The Debye temperature of 8 crystals with the wurtzite structure that contain nitrogen is calculated one by one with r2SCAN in VASP 6.6.1 until one comes to 565.9 K within 30.0 K. Known volume per atom of the candidates, from earlier calculations:

```
candidate  volume per atom (Å³)
GaN                        11.4
LaN                        21.8
BN                          5.9
PaN                        18.4
TaN                        13.0
InN                        15.6
AlN                        10.4
AcN                        24.9
```

Within crystals with the wurtzite structure that contain nitrogen, earlier data link a larger volume per atom with a lower Debye temperature in most cases. This guides the choice, and the rule is not applied beyond crystals with the wurtzite structure that contain nitrogen.

TaN comes first and gives 358.7 K. This is too low, so a crystal with a smaller volume per atom is next: AlN, with 10.4 Å³. It gives 967.7 K. A linear estimate through the last two points gives a volume per atom of about 12.1 Å³, so GaN, at 11.4 Å³, is next. It yields 637.8 K. Search result: none. The expected volume per atom lies between 11.4 Å³ and 13.0 Å³, according to the search rule and the values computed so far. None of the untried candidates has a volume per atom in this range. The closest value, 637.8 K, belongs to GaN.